Matching a prescribed minimum direct gap within a set of crystals of space group Fm-3m

Which of 14 crystals of space group Fm-3m has a minimum direct gap of 2.25 eV, within 0.09 eV? We calculate minimum direct gap for one candidate at a time, at the PBEsol level with VASP 6.6.1. As a starting point, the table below gives the formation energy of each candidate from earlier calculations.

| candidate | formation energy (eV/atom) |
|---|---|
| Sr2HfGeO6 | -2.97 |
| Ca2ZrHfO6 | -3.29 |
| Sr2OsH6 | -0.63 |
| Ca2FeH6 | -0.62 |
| BaCaSn2O6 | -2.26 |
| Ag2PtCl6 | -0.31 |
| K2PtI6 | -0.95 |
| Mg2NbAlO6 | -2.52 |
| TaNbAg2O6 | -1.95 |
| Ba2ZrHfO6 | -3.44 |
| Rb2NbSbO6 | -2.09 |
| PbF3 | -2.11 |
| K2CuAsCl6 | -1.19 |
| Sr2ZrHfO6 | -3.42 |

Within crystals of space group Fm-3m, previous results link a higher formation energy mostly to a smaller minimum direct gap. The next candidate is chosen with this in mind.

We begin with K2PtI6, obtaining 0.19 eV. Next is Sr2HfGeO6, whose formation energy of -2.97 eV/atom is lower. Its result is 4.56 eV. Linear estimation from the latest pair suggests a formation energy near -1.90 eV/atom, so TaNbAg2O6 (-1.95 eV/atom) is next, yielding 1.65 eV. From a straight line through the two latest points, the target lies near a formation energy of -2.16 eV/atom. We calculate PbF3, at -2.11 eV/atom, and obtain 2.29 eV. This crystal is the one sought, and the search ends after four runs.